Task: find which of 14 crystals that contain zinc has an effective electron mass of 0.168 mₑ, within 0.010 mₑ. The effective electron mass is calculated for one candidate at a time with r2SCAN in the unnamed plane-wave code. Table of minimum direct gaps for all candidates, taken from earlier calculations:

```json
[
  {"candidate": "Zn2SnTe2Se", "structure": "Cm", "minimum direct gap (eV)": 1.0},
  {"candidate": "ZnSnO3", "structure": "R32", "minimum direct gap (eV)": 2.0},
  {"candidate": "CaZn5O6", "structure": "P3m1", "minimum direct gap (eV)": 1.3},
  {"candidate": "ZnCd3Se4", "structure": "P-43m", "minimum direct gap (eV)": 1.2},
  {"candidate": "ZnCd4Te3Se2", "structure": "R3m", "minimum direct gap (eV)": 0.7},
  {"candidate": "Zn3HgSe4", "structure": "Cm", "minimum direct gap (eV)": 1.0},
  {"candidate": "ZnBe3Se4", "structure": "P-43m", "minimum direct gap (eV)": 3.2},
  {"candidate": "ZnGeAs2", "structure": "I-42d", "minimum direct gap (eV)": 0.6},
  {"candidate": "MgZnSi2O6", "structure": "R3", "minimum direct gap (eV)": 5.6},
  {"candidate": "ZnTe2O5", "structure": "Pbcn", "minimum direct gap (eV)": 2.7},
  {"candidate": "ZnAlNO", "structure": "Pca2_1", "minimum direct gap (eV)": 2.7},
  {"candidate": "Zn4SiSnO8", "structure": "I-4", "minimum direct gap (eV)": 2.4},
  {"candidate": "Zn3Be2Te3Se2", "structure": "R3m", "minimum direct gap (eV)": 1.4},
  {"candidate": "ZnCd4Te4Se", "structure": "I-4m2", "minimum direct gap (eV)": 1.1}
]
```

The choice of candidates follows a trend seen earlier for crystals that contain zinc. Where the minimum direct gap is larger, the effective electron mass is mostly larger as well. MgZnSi2O6 is calculated first and gives 0.402 mₑ. The result is too high. ZnBe3Se4, with a smaller minimum direct gap (3.2 eV), follows and gives 0.403 mₑ. The value for ZnBe3Se4 went the wrong way, which shows that minimum direct gap is not all that counts. The search proceeds. Since the result is above target, ZnSnO3 is chosen for its smaller minimum direct gap of 2.0 eV. It gives 0.220 mₑ. By a linear estimate the target corresponds to a minimum direct gap of about 1.7 eV. The nearest remaining candidate, Zn3Be2Te3Se2 (1.4 eV), gives 0.174 mₑ. This is the crystal that was looked for, and the search ends.